We search for the share of Mg replaced by Cd at which the volume per atom of Mg5ZnO6 (C2/m) reaches 9.8 Å³ within 0.2 Å³, computing each run with PBE in VASP. The setup permits runs at 0, 40, 60, 80 and 100 %. No intermediate or further settings enter the calculation.

The first run, at 60 %, gives 11.7 Å³.
We are above the target and do not yet know the direction, so we probe 100 %. The result is 13.1 Å³.
A linear estimate from the last two runs places the target near 6 %. We run at 0 %, the closest setting available, and obtain 9.7 Å³.
This lies within the tolerance, and the search ends after three runs.

The following table records each run in the sequence in which it takes place.

```
share replaced (%)	volume per atom (Å³)
60	11.7
100	13.1
0	9.7
```